To find the biaxial strain in its plane that brings the minimum optical phonon frequency of WMoS4 (single layer) to 133.54 cm⁻¹, within a tolerance of 0.40 cm⁻¹, a sequence of MACE-MPA-0+D3(BJ) calculations was run with MACE. It should be kept in mind that the available settings are limited to -1, -0.5, 0, +0.5 and +1 %.

The search begins at 0 %, where the result is 131.34 cm⁻¹.

The first value undershoots, and to learn which way to proceed a run at +0.5 % is added, which gives 129.51 cm⁻¹.

Drawing a straight line through the last two points suggests roughly -0.60 %, so the run is made at the nearest setting, -0.5 %, which yields 133.59 cm⁻¹.

The result is therefore close enough to the target, and the search concluded after three runs.